Screening crystals that contain calcium by band gap

Our target is a band gap of 4.82 eV, with a tolerance of 0.40 eV, somewhere among 16 crystals that contain calcium. We calculate the candidates one by one with GLLB-SC in GPAW. Before these calculations, the structures had been relaxed with PBEsol. For every candidate, the mean atomic mass is known beforehand and given below.

| candidate | structure | mean atomic mass (u) |
|---|---|---|
| Ca2ZnF6 | Immm | 28.84 |
| CaF2 | Pnma | 26.02 |
| KCaCO3F | P-6m2 | 22.60 |
| Ca2MgHgI2N2 | Cmm2 | 73.36 |
| Ba2CaWO6 | I4/m | 59.46 |
| Ba2CaWO6 | Fm-3m | 59.46 |
| CaMgAsI | Pmm2 | 66.55 |
| Ca2PCl | P3m1 | 36.65 |
| CaS | rock salt | 36.07 |
| CaLiAlF6 | P312 | 20.89 |
| SrCaF4 | R-3m | 33.95 |
| SrCaTi2O6 | Cmcm | 31.94 |
| CaHf2PbO6 | P4/mmm | 70.03 |
| CaPdF6 | R-3 | 32.56 |
| CaV2O6 | C2/m | 26.44 |
| SrCaTi2O6 | I-42m | 31.94 |

Among crystals that contain calcium, a higher mean atomic mass has mostly gone with a smaller band gap in earlier results, and the search uses this to choose the next candidate.

The first candidate is KCaCO3F, and its band gap comes out as 8.69 eV.

The result is above the target. We move to a crystal with a higher mean atomic mass, CaS at 36.07 u, and obtain 4.57 eV.

Since this matches 4.82 eV within the tolerance, the search ends with this crystal.